At what pressure does GaIn6SbAs6 (R3m) have a mean nearest-neighbour distance of 2.6204 Å, within 0.0010 Å? Calculations with WC in SIESTA 5.4.2 answer this. Runs exist for 0, 0.5, 1 and 1.5 GPa only.

The first run, at 0 GPa, gives 2.6274 Å.
At this point the value is too high. From physics, pressure usually brings the atoms closer together, so 0.5 GPa comes next, with a result of 2.6199 Å.
Here the result is close enough to 2.6204 Å to fall within the tolerance, which ends the search.
For exactly 2.6204 Å, interpolating between runs gives a setting of about 0.467 GPa.